**Determination of the pressure at which GeSn (zinc blende) attains a target maximum zone-centre phonon frequency without LO shift**

Target: a maximum zone-centre phonon frequency without LO shift of 235.0 cm⁻¹ (tolerance 1.0 cm⁻¹) for GeSn (zinc blende), adjusted through the pressure. Method: PBEsol, GPAW. Calculations are available only at 0, 1, 2 and 4 GPa.

The search starts at 0 GPa, with a result of 229.4 cm⁻¹. An end setting was used first and its value is too low. Only one side is left to search, and 2 GPa comes next, with 240.4 cm⁻¹. Drawing a straight line through the last two points places the target at about 1.0 GPa. The run at 1 GPa, the nearest available setting, gives 235.0 cm⁻¹. This value lies within the tolerance of the target, and the search stops here.